### Finding the pressure at which ZnS (zinc blende) reaches a target change in volume per atom

For ZnS (zinc blende), the aim is to find the pressure at which the change in volume per atom comes to -7.5 %, within 0.3 %, using PBEsol calculations in Quantum ESPRESSO. Within this work, runs are possible at 2.5, 5, 7.5 and 10 GPa and at no other settings.

At 10 GPa, the first run yields -9.5 %. Because the opening run already used the outermost setting and came out too low, the search could move in one direction only. The next run used 5 GPa, with the result -5.3 %. A straight line through the last two runs reaches the target at about 7.6 GPa. The nearest available setting is 7.5 GPa, and it gives -7.5 %. Reaching -7.5 % at 7.5 GPa, the run meets the target of -7.5 %. The search took three runs.